Below, the pressure is varied for CdTe (zinc blende) until its minimum direct gap lies within 0.01 eV of 0.81 eV. The calculations were done in FLEUR MaX-R8.1 with PBEsol. The structures used here are not relaxed with the same method. They were relaxed earlier with r2SCAN. Calculations are available only at the following settings: 0, 1.5, 3 and 4.5 GPa.

At 0 GPa, the first run gives 0.55 eV.
The first run was made at an extreme setting, and the result was below the target. Only one side of the range is left to try. With 1.5 GPa the value is 0.65 eV.
From a linear estimate based on the last two runs, the target should lie at about 3.9 GPa. Running at 4.5 GPa, the closest available setting, gives 0.82 eV.
That is close enough to the target of 0.81 eV, and the search ends after three runs.